This page records a search for the pressure that brings the volume per atom of BaTi2PbO6 (Amm2) to 11.8 Å³ (tolerance 0.1 Å³), using PBEsol as implemented in Quantum ESPRESSO 7.5. Results can be obtained at 0, 5, 10 and 20 GPa, but not at intermediate or further settings.

The value obtained at 0 GPa, the starting point, is 12.6 Å³. So far the value is too high. It is known that pressure lowers the volume per atom. The search therefore continues with 10 GPa, and the result is 11.8 Å³. This result is close enough to the target, within the stated tolerance, and the search ends at this point.